## Adjusting the strain along [100] under uniaxial stress to set the minimum direct gap of Li4ZrS3O (Cmc2_1)

Using PBE in Quantum ESPRESSO, we look for the strain along [100] under uniaxial stress that gives Li4ZrS3O (Cmc2_1) a minimum direct gap of 2.62 eV, within 0.01 eV. Only a discrete set of settings can be examined here, namely -1.6, -0.8, 0, +0.8 and +1.6 %.

Starting at 0 %, we find 2.67 eV.

Too high, then. To learn which way the value moves, a second run is made at +1.6 %, yielding 2.62 eV. The target of 2.62 eV is thus met within the tolerance, and the search ends.